The biaxial strain in the (001) plane required for a chosen band gap in Ga3AsP2 (Cc)

The task is to find the biaxial strain in the (001) plane that puts the band gap of Ga3AsP2 (Cc) at 1.003 eV, with a tolerance of 0.007 eV. We calculate with PBE, using GPAW. The available settings are -3, -2, -1 and 0 %. There are no runs at any other setting.

First run, at -2 %: 1.139 eV.

Too high, and one run alone gives no direction. At -3 % the result is 1.152 eV.

The step went the wrong way, so we switch sides to -1 %. It gives 1.089 eV.

Closer, but not there yet. Further in the same direction, at 0 %, we get 1.004 eV.

Inside the tolerance. The search finishes after four runs.